Share of Na replaced by K required for a given lattice parameter a of Na2AlIn (I-4m2)

Calculations with PET-MAD-S 1.6 in UPET 0.3.1 were used to establish at which share of Na replaced by K the lattice parameter a of Na2AlIn (I-4m2) comes to 5.513 Å, with a tolerance of 0.020 Å. Calculations are available only at 0, 25, 50, 75 and 100 %.

An initial calculation at 25 % resulted in 5.150 Å.
The value falls short of the target, and with a single point the direction of change is unknown. A second calculation at 75 % gave 5.387 Å.
Since the target was approached but not reached, the setting was taken further to 100 %, where 5.518 Å was obtained.
With this result inside the tolerance, the search was concluded after three runs.